Target: a volume per atom of 25.773 Å³ for Ga4Sb3P (P-43m), within 0.030 Å³. Setting: strain along [111] under uniaxial stress. Method: PBEsol in the unnamed code. Calculations are available only at -4.5, -3, -1.5 and 0 %.

At 0 %, the result is 26.219 Å³.

The value so far is too high. Since stretching a crystal usually gives it more volume, the next run uses -3 %. It gives 25.774 Å³. This is within the tolerance of the target, so the search stops.